**Pressure and the lattice parameter a of ZnSe (zinc blende)**

At which pressure does the lattice parameter a of ZnSe (zinc blende) equal 5.5779 Å, within 0.0030 Å? The question is answered by PBEsol calculations in the unnamed plane-wave code. Runs are restricted to the settings 0, 0.5, 1 and 2 GPa.

The first run, at 0.5 GPa, gives 5.6198 Å.

At this stage the result was too high. It is known that pressure usually shortens the lattice parameters. Accordingly, the search moved to 1 GPa, where the calculated value was 5.6060 Å.

A linear estimate from the last two runs places the target near 2.02 GPa. The closest available setting is 2 GPa, which gives 5.5800 Å.

This result lies within the tolerance, and the search ended.